# Pressure required for a given density of CaSn2PbO6 (Pmm2)

The aim is to find the pressure at which the density of CaSn2PbO6 (Pmm2) reaches 7.71 g/cm³, within 0.03 g/cm³. This is determined by calculations with PET-MAD-S 1.6 in UPET. The runs are restricted to the settings 0, 3, 6 and 12 GPa.

The first setting tested was 0 GPa, giving 7.16 g/cm³. Because pressure raises the density, a result that is too low indicates on which side the next setting lies. 3 GPa was therefore run, giving 7.31 g/cm³.

From a straight line through the last two points, the target is expected at approximately 11.0 GPa, so the nearest available setting, 12 GPa, was used next, giving 7.69 g/cm³. With this result inside the tolerance, the search was concluded after three runs.